# Searching films that contain silicon for a target work function

Aim of this experiment: find, among 12 films that contain silicon, one with a work function of 4.689 eV (tolerance 0.040 eV). Method: PBEsol in Quantum ESPRESSO, one candidate after the other. Earlier calculations already give the mean nearest-neighbour distance for every candidate. These values are collected in the following table.

| candidate | crystal structure | film | mean nearest-neighbour distance (Å) |
|---|---|---|---|
| ZrHf2TiSi4(100) | – | 7 Å, Zr at the surface | 2.4991 |
| TiTaCo2Si2(100) | Pmn2_1 | 3.6 Å | 2.3062 |
| Pd2SiGe(100) | Pmn2_1 | 7.0 Å | 2.4080 |
| TiFe2Si(110) | Heusler | 8.0 Å | 2.3866 |
| V2SiC(11-20) | R-3m | 8.6 Å | 2.1078 |
| PtIrSi2(010) | P2_1/m | 3.5 Å | 2.3459 |
| Ta2V3Si(10-10) | P6_3/mmc | 8.4 Å | 2.4879 |
| WMo2Si6(001) | C222 | 6.6 Å | 2.5179 |
| CoNiSi(010) | Pnma | 7.3 Å | 2.2660 |
| WMoSi4(110) | Cmme | 5.9 Å | 2.4235 |
| NiSi(001) | P2_13 | 4.5 Å | 2.2717 |
| ZrTiSi2(010) | Pmc2_1 | 5.1 Å | 2.5055 |

To guide the choice, we rely on a trend seen in earlier results for films that contain silicon: where the mean nearest-neighbour distance is larger, the work function is mostly smaller.

For CoNiSi(010), the first candidate, the work function is 5.049 eV. That is too high, so a crystal with a larger mean nearest-neighbour distance is next: PtIrSi2(010), with a mean nearest-neighbour distance of 2.3459 Å. It gives 4.700 eV. This crystal is therefore the one we were looking for, and the search ends after two runs.